The question is this. At what biaxial strain in the (100) plane does the mean nearest-neighbour distance of In7Au4Bi (Amm2) reach 2.932 Å, within 0.001 Å? We answer it with RPBE calculations in SIESTA. Calculations can be run at 0, +0.8, +1.6 and +2.4 %, and at no other setting.

The first run is at +2.4 %. It gives 2.938 Å. So far the value is too high. Since stretching a crystal usually moves its atoms apart, the search moves to +0.8 %. The result is 2.932 Å. That is close enough to 2.932 Å. The search stops after two runs.